Using LDA in Elk 10.4.9, we determine at which strain along [001] under uniaxial stress the band gap of SiC (zinc blende) comes to 1.13 eV, within 0.01 eV. Before these calculations, the structures had been relaxed with another method, PBE. Keep in mind that runs exist only for -1.5, -1, -0.5 and 0 %, so the answer must be one of these settings.

The search starts at -1 %, and the value there is 1.19 eV.

That lies too high. To learn which way the value moves, a second run is made at -1.5 %. It gives 1.13 eV. With 1.13 eV at -1.5 %, the target is met, and we stop after two runs.